### Volume per atom of Bi4Sb2Te5Se (P3m1) as a function of biaxial strain in the (0001) plane

Which biaxial strain in the (0001) plane brings the volume per atom of Bi4Sb2Te5Se (P3m1) to 32.831 Å³? We accept results within 0.040 Å³. Each run is done with VASP 6.6.1 at the PBE+D3(BJ) level. Only the settings 0, +1, +2 and +3 % are available for runs.

Starting point: 0 %. This gives 32.040 Å³. The last result is too low. The relevant physics is that stretching a crystal usually gives it more volume. +2 % lies on the side this suggests. Its result is 32.580 Å³.

A linear estimate from the last two points puts the target near +2.9 %. We run +3 %, the closest setting. It gives 32.839 Å³. We have our setting. +3 % yields 32.839 Å³, within range of 32.831 Å³, after three runs.

This table gathers all runs described so far. Each row is one run, in order.

```
strain (%)	volume per atom (Å³)
0	32.040
2	32.580
3	32.839
```